Here's the question. We have 11 crystals that contain tungsten. Which one has a formation energy of -0.137 eV/atom, within 0.020 eV/atom? We calculate the formation energy with SevenNet-0 in SevenNet, one candidate at a time. Each candidate has a known mean nearest-neighbour distance from earlier calculations. They are listed below.

```
candidate           mean nearest-neighbour distance (Å)
Ta2Nb2WMoP6 (Amm2)                               2.4915
WMoSiN (Pmm2)                                    2.2930
ZrWC (P3m1)                                      2.1991
AlW2N3 (P-6m2)                                   2.1517
WMoSi4 (C2/m)                                    2.6057
Pt2W (Cmcm)                                      2.7174
Nb2W (Fmmm)                                      2.7768
CoW (CsCl type)                                  2.6118
V2CrWN4 (P-3m1)                                  2.0800
NbW3 (P4/mmm)                                    2.7823
TaNb3W4Mo4 (Cm)                                  2.7074
```

For crystals that contain tungsten, a larger mean nearest-neighbour distance mostly goes with a higher formation energy. That is what earlier results show. So it guides our choice.

Let's begin with TaNb3W4Mo4. We get -0.169 eV/atom. Too low. So next we want a larger mean nearest-neighbour distance. That's Pt2W, at 2.7174 Å. It gives -0.393 eV/atom. The rule of thumb didn't hold for Pt2W. Its result is further from the target. The mean nearest-neighbour distance alone doesn't decide it. We carry on. We were below the target. Following the rule of thumb, we tried NbW3, whose mean nearest-neighbour distance of 2.7823 Å is larger. The result was -0.140 eV/atom. So this is the crystal we were looking for.